Which biaxial strain in the (010) plane brings the mean nearest-neighbour distance of Ta2W3 (Fmmm) to 2.76 Å, within 0.01 Å, was established by successive SevenNet-0 calculations with SevenNet 0.13.0. Calculations are available only at -1.2, 0, +1.2 and +2.4 %, so the search is confined to these settings.

Starting at +1.2 %, the calculation gives 2.78 Å. It is known that stretching a crystal usually moves its atoms apart. As the result so far was too high, the search continued with -1.2 %, yielding 2.72 Å. The straight line connecting the two latest results crosses the target at about +0.4 %, and the nearest available choice, 0 %, gives 2.76 Å. That result falls within the tolerance, which brought the search to an end.